Choosing a crystal with a set bulk modulus from a group of crystals that contain zinc

The question was which of 10 crystals that contain zinc would reach a bulk modulus of 60.7 GPa, to within 0.9 GPa. To answer it, the bulk modulus was calculated for one candidate after another with Stillinger-Weber, using LAMMPS 22 Jul 2025. The table below lists the mean nearest-neighbour distance of each candidate, taken from earlier calculations.

| candidate | mean nearest-neighbour distance (Å) |
|---|---|
| Zn3CdTe4 (P3m1) | 2.66 |
| Zn3Cd2Te3Se2 (Cm) | 2.56 |
| Zn2CdHgSeS3 (Pm) | 2.42 |
| ZnCd2HgSe4 (P3m1) | 2.55 |
| Zn2Cd4Se3S3 (Pc) | 2.46 |
| Zn7HgS8 (Pm) | 2.35 |
| ZnCd5Se4S2 (P3m1) | 2.53 |
| Zn4Hg2Te4SeS (C2) | 2.55 |
| Zn3Hg3Te2Se3S (P31m) | 2.51 |
| Zn2CdTe3 (Cmc2_1) | 2.67 |

The choice was guided by earlier results for crystals that contain zinc, in which a larger mean nearest-neighbour distance was mostly found together with a lower bulk modulus.

1. The first calculation was for Zn2CdHgSeS3, and the result was 71.9 GPa.
2. Since the result was above the target, I moved to a larger mean nearest-neighbour distance and took ZnCd2HgSe4 (2.55 Å). This gave 56.4 GPa.
3. A straight line through the last two results put the target at a mean nearest-neighbour distance of about 2.51 Å. Of the remaining candidates, Zn3Hg3Te2Se3S came closest, with 2.51 Å, and it gave 61.1 GPa.

This identified the crystal that had been sought, so no more candidates were checked.